Objective: a band gap of 0.619 eV ± 0.060 eV among 9 crystals that contain phosphorus. Method: optB88-vdW in SIESTA, one candidate per run. Prior to these calculations, all structures had been relaxed with PBEsol. Candidates and their known mean atomic masses:

| candidate | structure | mean atomic mass (u) |
|---|---|---|
| GaIn4As4P | R3m | 86 |
| Sr6GaP5 | P6_3/mcm | 63 |
| GaBP2 | P3m1 | 36 |
| Al2GaIn2P5 | Cm | 51 |
| Ta2AsP | Imm2 | 117 |
| ZrPtSiP | P4/nmm | 86 |
| AlP | zinc blende | 29 |
| In4As3P | R3m | 89 |
| Ga3In3Sb2AsP3 | Cm | 80 |

Earlier results for crystals that contain phosphorus show that those with a higher mean atomic mass mostly have a smaller band gap. This guides the choice of candidates.

Ga3In3Sb2AsP3 is calculated first and gives 0.000 eV. Too low. Moving to a lower mean atomic mass, Al2GaIn2P5 (51 u) is calculated and yields 1.636 eV. A straight line through the two latest points meets the target near a mean atomic mass of 69 u, so Sr6GaP5 (63 u) is chosen. Result: 1.146 eV. Search stopped. Judging by the results and the rule that guided the search, the mean atomic mass of the wanted crystal should lie between 63 u and 80 u. None of the candidates left untried has a mean atomic mass in that range. The closest result came from Sr6GaP5, at 1.146 eV. In total, three runs were made.